Finding a target ionisation energy among films with (010) faces

Candidates: 12 films with (010) faces. Target: an ionisation energy of 5.5 eV, within 0.1 eV. Method PBE+D3(BJ), code VASP, one candidate per run. All calculations start from structures previously relaxed with PBE.

From earlier calculations, the band gap values are as follows.

| candidate | crystal structure | film | band gap (eV) |
|---|---|---|---|
| Al2InP2N(010) | – | 12 Å, N at the surface | 0.5 |
| Al2InAsP2(010) | – | 12 Å, As at the surface | 1.0 |
| GaAlN2(010) | Cm | 7.9 Å | 2.1 |
| Ga3SbAs2(010) | Imm2 | 18.8 Å | 0.3 |
| BiSeI(010) | Pnma | 6.3 Å | 1.5 |
| Ga3Sb2As(010) | Imm2 | 12.9 Å | 0.3 |
| Ca4LiGaAs4(010) | Cm | 8.5 Å | 0.5 |
| SiO2(010) | Cc | 13.2 Å | 1.6 |
| AlGa2Sb2As(010) | Imm2 | 8.6 Å | 0.7 |
| Ge2N2O(010) | Cmc2_1 | 8.8 Å | 1.6 |
| AlGa2SbAs2(010) | Imm2 | 18.8 Å | 0.6 |
| SrMgF4(010) | Cmc2_1 | 22.1 Å | 6.3 |

Trend from earlier results, limited to films with (010) faces: larger band gap, mostly higher ionisation energy. Candidates are picked accordingly. Starting with Ca4LiGaAs4(010) gives an ionisation energy of 3.8 eV. The result falls short of the target. Next is a crystal with a larger band gap, GaAlN2(010) (2.1 eV), which gives 5.7 eV. Too high. The next choice is SiO2(010), whose band gap is smaller at 1.6 eV. It yields 6.5 eV. With SiO2(010), the result went the wrong way, so the band gap is not all that counts. The search goes on from here. To bring the value down, AlGa2SbAs2(010) is taken next, with a smaller band gap of 0.6 eV. It gives 4.7 eV. Linear estimate: band gap about 1.0 eV. Nearest remaining candidate: Al2InAsP2(010), at 1.0 eV. Result: 5.3 eV. The straight line through the last two results reaches the target at a band gap of about 1.1 eV, and BiSeI(010) (1.5 eV) is closest among those left. It gives 5.5 eV. This meets the target: BiSeI(010), with 5.5 eV.